Calculations with rev-vdW-DF2 in CP2K are used to determine the biaxial strain in the (001) plane at which the band gap of Nb2Pd3S8 (Pbam) equals 0.636 eV, within 0.006 eV. The geometries used here had been relaxed with PBE. Calculations are available only at the following settings: -2.25, -1.5, -0.75 and 0 %.

A first calculation at −2.25 % gives 0.564 eV. The first run used the extreme setting at one end of the available range, and its value was already too low. Only settings on one side of it could therefore raise the value, and the next run used −0.75 %, which gave 0.638 eV. This meets the target: at −0.75 %, the value is 0.638 eV, found after two runs.